The task: find the pressure that gives LaAlO3 (R-3c) a lattice parameter a of 5.277 Å, within 0.004 Å. We calculate with PET-MAD-S 1.6 in UPET 0.3.1. The runs exist for 0, 2, 4 and 8 GPa, and for no other settings.

The first run, at 0 GPa, gives 5.348 Å. Physics points the way here: pressure usually shortens the lattice parameters. With the value too high, we pick 4 GPa. The result is 5.310 Å.

The linear estimate from the last two runs is about 7.5 GPa. The nearest setting we can use is 8 GPa. The result is 5.276 Å. This is close enough. We end the search here.

The table below gives the runs in the sequence they were made.

| pressure (GPa) | a (Å) |
|---|---|
| 0 | 5.348 |
| 4 | 5.310 |
| 8 | 5.276 |